### Search for a chosen elastic constant C13 among crystals that contain aluminium

An elastic constant C13 of 92.6 GPa, within 3.0 GPa, is sought among 11 crystals that contain aluminium. Candidates are calculated one after another with PET-OMAD-S in UPET. Earlier calculations give the formation energy of each candidate. The table below lists them.

```
candidate         formation energy (eV/atom)
AlAuTe2 (R-3m)                        -0.139
GaAlAs2 (P3m1)                        -0.365
Al3In2As5 (R3m)                       -0.316
Al2CuRu3 (P-3m1)                      -0.239
AlGa5N6 (P3m1)                        -0.756
Al5AsP4 (I-4)                         -0.540
AlIn2Sb2P (P3m1)                      -0.099
Al3SbAsP (P3m1)                       -0.323
Sc2Al2GaN5 (R3m)                      -1.323
Al6AsPN4 (P3m1)                       -0.868
Al5Sb4P (R3m)                         -0.161
```

For crystals that contain aluminium, earlier results link a higher formation energy with a lower elastic constant C13 in most cases. The choice of the next candidate followed this rule.

First, Al3In2As5 is tried. It gives an elastic constant C13 of 33.6 GPa. This is too low. A crystal with a lower formation energy is next. This is Al6AsPN4, with a formation energy of -0.868 eV/atom. It gives 109.5 GPa. A linear estimate from the last two results gives a formation energy of about -0.745 eV/atom. The closest remaining crystal is AlGa5N6, at -0.756 eV/atom. Its result is 90.8 GPa. This crystal is therefore the one sought.